Runs with PET-MAD-S 1.6 in UPET 0.3.1 were made to find the strain along [0001] under uniaxial stress at which HfV4C3 (P6_3/mmc) had a uniaxial stress of 6.215 GPa, within 0.600 GPa. Runs were possible only at the following settings: -2, -1, +1 and +2 %.

At +1 %, the first run gave 3.096 GPa.

The current value was too low, and more stretching needs more tensile stress. Accordingly, +2 % was chosen as the next setting. Its run gave 6.066 GPa.

This met the tolerance, and no further runs were needed. In total, two runs were made.